Which of 9 crystals that contain indium has a Young's modulus of 36.82 GPa, to within 0.60 GPa? Each candidate is calculated in turn with r2SCAN+D3(BJ) in GPAW 26.7.0.

For reference, the table below lists the formation energy of every candidate from previous calculations.

| candidate | formation energy (eV/atom) |
|---|---|
| In4Se3S (P3m1) | -0.6893 |
| AlGaInP3 (P3m1) | -0.5077 |
| In2SeS (Cm) | -0.7015 |
| AlInTe2 (P-6m2) | -0.4303 |
| GaIn3Se4 (P3m1) | -0.6551 |
| In2TeSe (P3m1) | -0.5416 |
| GaIn3Te4 (P3m1) | -0.4315 |
| GaInS2 (P-6m2) | -0.7754 |
| AlGaIn2Te4 (P3m1) | -0.4310 |

Earlier results for crystals that contain indium show that those with a higher formation energy mostly have a lower Young's modulus, which guides the choice of candidate.

The first candidate is GaInS2, with a Young's modulus of 49.34 GPa.

Since this lies above the target, the next candidate is In2SeS, with a higher formation energy of -0.7015 eV/atom. It gives 49.82 GPa.

Against expectation, the value for In2SeS is further from the target, so the formation energy is only part of the picture. As the result is too high, the search moves to a higher formation energy, choosing GaIn3Se4 (-0.6551 eV/atom). This gives 40.47 GPa.

This is too high, so a crystal with a higher formation energy is tried next: In2TeSe, whose formation energy is -0.5416 eV/atom. It gives 36.51 GPa.

The search is complete after four runs, as this is the crystal sought.